The question is which biaxial strain in the (010) plane brings the strain normal to the plane of MnCo4W3P4 (Pm) to 1.7 %, within 0.2 %. Calculations with MACE-MPA-0 in MACE answer it. Runs are possible only at -1.6, -0.8, +0.8 and +1.6 %.

At +1.6 %, the first result is −1.7 %.

So far the result is too low. Since a crystal that is stretched in a plane usually gets thinner across it, the next setting is −0.8 %. It gave 0.8 %.

The linear estimate from the last two runs is about −1.66 %. The closest setting on offer is −1.6 %. The result is 1.7 %.

This meets the target of 1.7 % within the tolerance. The search stops after three runs.